Finding the pressure that gives V2Cu3Ir3 (P-4m2) a chosen lattice parameter a

For V2Cu3Ir3 (P-4m2), a lattice parameter a of 3.626 Å is targeted, with a tolerance of 0.004 Å. The pressure is varied, and each setting is calculated with PBEsol in GPAW 26.7.0. Only the settings 0, 5, 10, 15 and 20 GPa are accessible in the calculations.

The first run, at 0 GPa, gives 3.687 Å.

The value obtained so far was too high. It is known that pressure usually shortens the lattice parameters. The next run therefore used 5 GPa, on the side this points to. It gave 3.662 Å.

Following a straight line through the two latest results, the target should lie near 12.2 GPa. The run is made at 10 GPa and yields 3.634 Å.

The result moved toward the target without reaching it. A run further along, at 20 GPa, gives 3.596 Å.

Since the results at 10 GPa and 20 GPa bracket the target, 15 GPa is chosen next. It yields 3.614 Å.

The search ends without a setting that meets the target. The results for the neighbouring settings 10 GPa and 15 GPa enclose the target of 3.626 Å. Both lie outside the tolerance. The better of the two is 10 GPa, which gives 3.634 Å. Interpolating linearly between them gives about 12.0 GPa for the target.